### Adjusting the shear strain between [110] and [001] to set the mean nearest-neighbour distance of In4SbAs3 (P-43m)

At which shear strain between [110] and [001] does the mean nearest-neighbour distance of In4SbAs3 (P-43m) reach 2.710 Å, within 0.001 Å? We answer this with a series of MACE-MPA-0 calculations in MACE 0.3.16. Only the settings 0, +1.12, +2.25 and +3.38 % were available for the calculations, and any answer must be drawn from them.

Starting at 0 %, the calculation returns 2.717 Å. With the first run at a limit of the range and its value too high, the search could move in one direction only. It turned next to +2.25 %, and the result was 2.710 Å. This meets the target of 2.710 Å within the tolerance, and the search stops.